# Search over pressure for a chosen lattice parameter b of InAsO4 (Cmmm)

Using PBE in the unnamed code, I searched for the pressure at which InAsO4 (Cmmm) has a lattice parameter b of 6.843 Å, to within 0.010 Å. The available runs cover 0, 2.5, 5 and 10 GPa and nothing in between.

My first calculation is at 0 GPa. It gives 6.933 Å. With the value too high, I used what is known from physics: pressure usually shortens the lattice parameters. That pointed me to 5 GPa, and the run gave 6.824 Å.

The runs at 0 GPa and 5 GPa bracket the target. Next is 2.5 GPa, between the two: 6.875 Å. Neither 2.5 GPa nor 5 GPa gives a result within the tolerance, although these neighbouring settings bracket the target of 6.843 Å. 5 GPa is the closer of the two, with 6.824 Å. If the value changes linearly between them, the target lies at about 4.1 GPa.

I list the runs below in the same order as I carried them out.

```
pressure (GPa),b (Å)
0,6.933
5,6.824
2.5,6.875
```